# What share of As replaced by P gives GaAlAs2 (Pmc2_1) the wanted lattice parameter b

I want the share of As replaced by P at which GaAlAs2 (Pmc2_1) has a lattice parameter b of 6.79 Å, to within 0.01 Å. The runs are PBEsol calculations in VASP. The settings available to me are 0, 25, 50, 75 and 100 %, and no others.

Run 1, at 75 %, gives 6.72 Å. The value is below the target, but one point is not enough to know which way to go. At 100 % I get 6.66 Å. Taking the last two points as a straight line puts the target at roughly 46 %, so I go to 50 %, the nearest setting. It gives 6.79 Å. Close enough to 6.79 Å. I stop the search after three runs.

For reference, here are all the runs, in the order I ran them.

\begin{tabular}{lr}
\hline
share replaced (\%) & b (Å) \\
\hline
75 & 6.72 \\
100 & 6.66 \\
50 & 6.79 \\
\hline
\end{tabular}